### Finding the pressure at which HfO2 (P4_2/nmc) reaches a chosen band gap

The aim here is to find the pressure at which the band gap of HfO2 (P4_2/nmc) reaches 7.677 eV, within 0.007 eV. This is done with calculations using GLLB-SC in GPAW 26.7.0. Before these calculations, the crystal structures were relaxed with PBE, which is another method. Only a fixed set of settings is available for the runs, namely 0, 2.5, 5, 7.5 and 10 GPa.

Starting at 0 GPa, the calculated value is 7.821 eV. Since the first result was too high and it came from the setting at the very end of the range, the search had to move in the only direction left. This led to 5 GPa, which gave 7.764 eV. Drawing a straight line through the last two results puts the target at about 12.6 GPa. The closest available setting is 10 GPa, and there the value is 7.682 eV. The result is within the tolerance, so the search is complete after three runs.